**Searching crystals of space group Imm2 that contain oxygen for a wanted minimum direct gap**

Using VASP 6.6.1 with mBJ, candidates from 11 crystals of space group Imm2 that contain oxygen are calculated one by one until the minimum direct gap matches 2.96 eV within 0.10 eV. Before these calculations, the structures had been relaxed with another method, r2SCAN.

Each candidate's mean atomic mass is given below. It does not need to be calculated:

| candidate | mean atomic mass (u) |
|---|---|
| Si2GeSnO8 | 31.3 |
| Mg2Zn3O5 | 32.5 |
| AgAu3Bi4O8 | 103.9 |
| SiGe2SnO8 | 35.0 |
| In4AgAu3O8 | 80.4 |
| HfSi2SnO8 | 40.1 |
| LaSc3O6 | 37.0 |
| MgZn2O3 | 33.8 |
| Al4AgAu3O8 | 58.4 |
| Si2SnPbO8 | 42.5 |
| Si2SnCO8 | 26.2 |

To pick the next candidate, we use a trend seen in earlier results for crystals of space group Imm2 that contain oxygen: a higher mean atomic mass mostly comes with a smaller minimum direct gap.

The search begins with In4AgAu3O8, whose minimum direct gap is 0.74 eV.

Since the result is too low, we pick a crystal with a lower mean atomic mass, namely HfSi2SnO8 (40.1 u), and get 4.73 eV.

Taking a straight line through the last two points, the target falls at a mean atomic mass of about 58.0 u. Nearest among the rest is Al4AgAu3O8 at 58.4 u, giving 1.18 eV.

The last two results, joined by a straight line, point to a mean atomic mass of about 49.2 u. Of those left, Si2SnPbO8 with 42.5 u is nearest. It yields 2.81 eV.

The search ends here with no crystal found. The results and the guiding rule indicate that reaching the target of 2.96 eV would need a mean atomic mass between 40.1 u and 42.5 u. None of the remaining candidates has a mean atomic mass in that interval. Closest was Si2SnPbO8, at 2.81 eV.